We want to find the pressure at which ZrZnIr4 (F-43m) has a mean nearest-neighbour distance of 2.693 Å, within 0.001 Å. The runs are done with LDA, using VASP 6.6.1. It is worth stating the constraint explicitly: the only settings available for runs are 0, 1.5, 3, 4.5 and 6 GPa.

Starting at 0 GPa, we find 2.703 Å. The value so far is too high. Since pressure usually brings the atoms closer together, the next setting should lie on the side this indicates, and so we take 1.5 GPa, which gives 2.698 Å.

Treating the last two runs as lying on a straight line, the target falls at about 3.0 GPa. At 3 GPa, the nearest available setting, we find 2.693 Å. This is within the tolerance, and the search is complete after three runs.